This search asks which of 9 crystals that contain phosphorus reaches a volume per atom of 22.3 Å³, within 0.3 Å³. The volume per atom is computed for a single candidate at each step, with PBE in CP2K.

The candidates and their mean atomic mass, which is known in advance, are as follows.

```
candidate	structure	mean atomic mass (u)
Ca6AsPN2	Pmn2_1	37.4
AlInSbP	Pmm2	73.6
AlB3P2N2	R3m	18.7
Ga4Sb2AsP	P3m1	78.5
In5As4P	R3m	90.5
AlIn4Sb2P3	Cm	82.3
In3AsP2	Cm	80.2
AlInP2	R3m	50.9
KMgP	P4/nmm	31.5
```

In earlier results for crystals that contain phosphorus, mean atomic mass and volume per atom mostly rise together: a higher mean atomic mass tends to mean a larger volume per atom.

For AlB3P2N2, the first candidate, we obtain 10.1 Å³.

Too low. We move to AlInSbP, whose mean atomic mass is higher at 73.6 u, and get 28.1 Å³.

A linear estimate from the last two results points to a mean atomic mass near 55.9 u. Among those left, AlInP2 is closest with 50.9 u, and its result is 23.6 Å³.

The last two results, joined by a straight line, call for a mean atomic mass of about 44.3 u. We take Ca6AsPN2, the nearest remaining match at 37.4 u, and get 21.5 Å³.

This search ends without a hit. The guiding rule, together with the four runs made, suggests a mean atomic mass somewhere from 37.4 u to 50.9 u, yet every candidate left to try sits outside that range. The nearest value came from Ca6AsPN2, at 21.5 Å³.